Using LDA in CP2K, we calculate the band gap of 11 crystals of space group R3m one at a time until one comes to 1.127 eV, within 0.050 eV. Structural relaxation was carried out earlier with PBE and not repeated for these calculations. For each candidate the mean atomic mass is known in advance, as shown in the following table.

| candidate | mean atomic mass (u) |
|---|---|
| Ga3Sb4As7 | 87.2 |
| Si4PbC5 | 38.0 |
| Al2SbP | 51.7 |
| Fe3PO7 | 28.2 |
| CrAgS2 | 56.0 |
| Si6SnC7 | 26.5 |
| Si4Ge5Sn | 59.4 |
| Ga2SbP | 73.0 |
| Si4SnC5 | 29.1 |
| Si4GeC5 | 24.5 |
| YSc2In2N5 | 47.8 |

In earlier results for crystals of space group R3m, candidates with a higher mean atomic mass have mostly had a smaller band gap, which points the search in a useful direction. We start with Ga3Sb4As7, whose band gap comes out as 0.000 eV. The value is below the target, so we turn to a crystal with a lower mean atomic mass. For YSc2In2N5, at 47.8 u, the result is 1.135 eV. Since the result lies within the tolerance, this is the crystal sought and no further candidates need checking.